We want to find the biaxial strain in the (10-10) plane at which GaInSbAs (P3m1) has a volume per atom of 27.94 Å³, give or take 0.05 Å³. The runs use LDA in GPAW 26.7.0. Only the settings -1.6, -0.8, 0, +0.8 and +1.6 % can be computed, and the search is restricted to these values.

A first run at +1.6 % yields 28.08 Å³. The result so far is too high, and stretching a crystal usually gives it more volume. On that basis the search continues with 0 %, which returns 27.57 Å³.

From the last two runs, a linear estimate gives about +1.16 %. At +0.8 %, the nearest available setting, the result is 27.83 Å³. Neither +0.8 % nor +1.6 % gives a result within the tolerance, although the target of 27.94 Å³ lies between them and they are adjacent among the available settings. The closer of the two is +0.8 %, with 27.83 Å³. Drawing a straight line between their results gives an estimate of about +1.15 % for the target.